The question here is the pressure at which the mean nearest-neighbour distance of LiCdH2 (P4/mmm) comes to 2.0375 Å, within 0.0050 Å. It is answered by calculations with r2SCAN+D3(BJ) in VASP 6.6.1. Calculations can be done at 0, 2.5, 5 and 10 GPa and at no other setting.

The first value, obtained at 0 GPa, is 2.0861 Å. It is known that pressure usually brings the atoms closer together. With the current value too high, the search continues at 2.5 GPa, which yields 2.0564 Å. The last two runs, joined by a straight line, point to about 4.1 GPa. At 5 GPa, the nearest setting available, the result is 2.0341 Å. The result lies close enough to 2.0375 Å, so the search stops after three runs.

The following table gives each of these runs in order of execution.

```
pressure (GPa)  mean nearest-neighbour distance (Å)
0                                            2.0861
2.5                                          2.0564
5                                            2.0341
```